### Searching crystals of three elements for a crystal with the effective electron mass I need

The aim is to find, among 10 crystals of three elements, a crystal whose effective electron mass is 0.346 mₑ to within 0.030 mₑ. Each candidate is calculated in turn with LDA using VASP 6.6.1.

The table below lists the band gap for each candidate, taken from earlier calculations.

```
candidate  structure  band gap (eV)
YAl5N6        P4/mmm          0.357
ZnSiN2           R3m          0.894
Al2SbAs          R3m          0.431
ScIn3O6           R3          2.271
Cd8Se7S           Pm          0.511
GaIn2P3           Cm          0.719
Li5AuCl6        C2/m          2.998
ZrGeO4         I-4m2          3.246
ScInN2            Cm          1.464
CaHf2O5         Cmcm          4.715
```

Among crystals of three elements, earlier results indicate that a larger band gap usually goes with a larger effective electron mass. That trend is used to guide the search.

Cd8Se7S was calculated first and gives an effective electron mass of 0.054 mₑ. The value falls short, so the next choice is ScInN2, whose band gap of 1.464 eV is larger. Its result is 0.252 mₑ. A straight line through the last two results puts the target at a band gap of about 1.916 eV. Of the remaining candidates, ScIn3O6 comes closest at 2.271 eV, and it gives 0.277 mₑ. Drawing a straight line through the two most recent results suggests a band gap near 4.498 eV, so the next candidate is CaHf2O5, with 4.715 eV, which yields 2.010 mₑ. Being too high, this calls for a candidate with a band gap that is smaller. Li5AuCl6, at 2.998 eV, gives 0.899 mₑ. Unfortunately this one ends without a hit. Every result so far, read together with the rule that steered the search, points to a band gap between 2.271 eV and 2.998 eV, and none of the candidates we haven't tried yet lies in that range. For the record, ScIn3O6 came closest to 0.346 mₑ with 0.277 mₑ.